**A crystal with the wanted substitution energy among chlorine-doped crystals that contain sulfur**

To find a substitution energy of 1.21 eV within 0.08 eV among 14 chlorine-doped crystals that contain sulfur, we calculated the candidates one at a time with PBE+D3(BJ) in the unnamed plane-wave code.

Earlier calculations give the distance to the site's neighbours of each candidate, listed below.

```
candidate,crystal structure,defect,mean distance to neighbours (Å)
HfSn2SeS5,P3m1,"Cl-doped, cell of 36 atoms",2.75
SnS2,CdI2 type,"Cl-doped, +1.6% biaxial strain in the (0001) plane, cell of 27 atoms",2.78
Ta2Mo2Te3S5,Cm,"Cl-doped, cell of 24 atoms",2.52
Sn4Te3Se2S3,Pm,"Cl-doped, cell of 24 atoms",2.84
TaSnSe2S2,Pm,"Cl-doped, cell of 24 atoms",2.77
WSeS,P3m1,"Cl-doped, cell of 36 atoms",2.49
TaMoSe2S2,P-6m2,"Cl-doped, cell of 24 atoms",2.56
Sn4Se3S5,Cm,"Cl-doped, cell of 24 atoms",2.78
WS2,R3m,"Cl-doped, cell of 48 atoms",2.50
Pt5Se8S2,P-3m1,"Cl-doped, cell of 60 atoms",2.56
Ta3NbSeS7,P3m1,"Cl-doped, cell of 48 atoms",2.56
WMoSe2S2,P3m1,"Cl-doped, −1.5% biaxial strain in the (0001) plane, cell of 24 atoms",2.48
ZrMoS4,P-6m2,"Cl-doped, −1.6% biaxial strain in the (0001) plane, cell of 24 atoms",2.60
TaMo3Se2S6,Pm,"Cl-doped, cell of 24 atoms",2.49
```

In earlier results for chlorine-doped crystals that contain sulfur, the ones with a larger distance to the site's neighbours have mostly had a lower substitution energy. We use this to pick the next candidate.

A first calculation for Cl-doped ZrMoS4 gives a substitution energy of -0.84 eV.

The result is below the target, so the next candidate should have a smaller distance to the site's neighbours. Cl-doped WMoSe2S2, with 2.48 Å, comes out at 1.18 eV.

So this is the crystal we were looking for.